# Biaxial strain in its plane as a control on the mean nearest-neighbour distance of Nb2ReMoSeS7 (single layer)

At which biaxial strain in its plane would the mean nearest-neighbour distance of Nb2ReMoSeS7 (single layer) come to 2.404 Å, within 0.001 Å? We answered this with PBEsol runs in the unnamed code. Only the settings -1.5, 0, +1.5 and +3 % were accessible to the calculations.

The search began at 0 %, with a result of 2.411 Å.

-1.5 % came next and gave 2.404 Å. It was chosen because the value had been too high and stretching a crystal usually moves its atoms apart.

It was within the tolerance, so the search stopped there.